**Crystals that contain yttrium screened by density**

Our candidates are 13 crystals that contain yttrium. The goal is a density of 5.6 g/cm³, within 0.2 g/cm³. Each calculation uses r2SCAN in VASP and covers one crystal. For each candidate we already know the mean atomic mass. The table lists it.

```
candidate          mean atomic mass (u)
YNiC2 (Amm2)                       42.9
YSb (CsCl type)                   105.3
YInPt (P-62m)                     132.9
Cs2LiYCl6 (Fm-3m)                  57.4
Y3Sc2Ga3N8 (Cm)                    42.4
YV6Sn6 (P6/mmm)                    85.1
YHg (R-3m)                        144.7
YCd (CsCl type)                   100.7
YSF (R-3m)                         46.7
Y4HfSi3O14 (R-3m)                  38.3
YAgTeS (Pmm2)                      89.1
YSc4AlN6 (Cm)                      31.6
LaYAl2O6 (P4/mmm)                  37.8
```

Earlier results for crystals that contain yttrium link the two properties: a higher mean atomic mass mostly comes with a higher density. This holds for crystals that contain yttrium, and we use it to guide the choice. The first candidate is YV6Sn6. Its density comes out as 7.7 g/cm³. This is too high, so we go to a crystal with a lower mean atomic mass. That is Y3Sc2Ga3N8, with 42.4 u. Its result is 5.5 g/cm³. This is the crystal we were looking for.